### Target density of states near the Fermi level in films that contain titanium

The question is which of 14 films that contain titanium has a density of states near the Fermi level of 0.39 states/eV per atom, within 0.04 states/eV per atom. The density of states near the Fermi level is calculated with PBEsol in GPAW 26.7.0, one candidate after the other. The following table gives the known mean nearest-neighbour distance of the candidates. All values are from earlier calculations.

```json
[
  {"candidate": "Ti2Cu(100)", "crystal structure": "I4/mmm", "film": "4.3 Å", "mean nearest-neighbour distance (Å)": 2.5920},
  {"candidate": "Ti2FeS4(001)", "crystal structure": "C2/m", "film": "5.1 Å", "mean nearest-neighbour distance (Å)": 2.2430},
  {"candidate": "HfTiSi2(010)", "crystal structure": "Pmc2_1", "film": "15.3 Å", "mean nearest-neighbour distance (Å)": 2.5062},
  {"candidate": "HfTiNb2C4(010)", "crystal structure": "C2/m", "film": "4.7 Å", "mean nearest-neighbour distance (Å)": 2.1456},
  {"candidate": "TiCo(110)", "crystal structure": "CsCl type", "film": "6.2 Å", "mean nearest-neighbour distance (Å)": 2.4666},
  {"candidate": "Ti2Ga(10-10)", "crystal structure": "P6_3/mmc", "film": "3.9 Å", "mean nearest-neighbour distance (Å)": 2.5900},
  {"candidate": "Ti2CN(010)", "crystal structure": "Cmmm", "film": "4.2 Å", "mean nearest-neighbour distance (Å)": 2.0656},
  {"candidate": "TiNbO4(100)", "crystal structure": "–", "film": "10 Å, O at the surface", "mean nearest-neighbour distance (Å)": 1.9140},
  {"candidate": "TiGaNi(10-10)", "crystal structure": "P-62m", "film": "11.6 Å", "mean nearest-neighbour distance (Å)": 2.4543},
  {"candidate": "TiNiSiGe(100)", "crystal structure": "Pmn2_1", "film": "7.6 Å", "mean nearest-neighbour distance (Å)": 2.4194},
  {"candidate": "TiC(110)", "crystal structure": "rock salt", "film": "4.6 Å", "mean nearest-neighbour distance (Å)": 2.1133},
  {"candidate": "Ti2CuRu(110)", "crystal structure": "P4/mmm", "film": "4.3 Å", "mean nearest-neighbour distance (Å)": 2.4791},
  {"candidate": "TiNbRu2(110)", "crystal structure": "P4/mmm", "film": "4.3 Å", "mean nearest-neighbour distance (Å)": 2.5452},
  {"candidate": "TiMnGa2(110)", "crystal structure": "Pmmm", "film": "6.6 Å", "mean nearest-neighbour distance (Å)": 2.6167}
]
```

For films that contain titanium, earlier results link the two properties. Those with a larger mean nearest-neighbour distance mostly have a higher density of states near the Fermi level. The next candidate is chosen on this basis.

First candidate: TiNiSiGe(100). Result: 0.49 states/eV per atom. The result is above the target. Next is Ti2FeS4(001), whose mean nearest-neighbour distance is smaller, at 2.2430 Å. It gives 0.70 states/eV per atom. The result for Ti2FeS4(001) does not follow the rule of thumb. So mean nearest-neighbour distance does not explain everything. The search continues. Since the value is too high, a crystal with a smaller mean nearest-neighbour distance is chosen next. This is TiC(110), with 2.1133 Å, and it gives 0.51 states/eV per atom. The last two results give a linear estimate: a mean nearest-neighbour distance of about 2.0314 Å. Of the candidates left, Ti2CN(010) is closest, at 2.0656 Å. It gives 0.38 states/eV per atom. This is the one that was looked for. The search stops after four runs.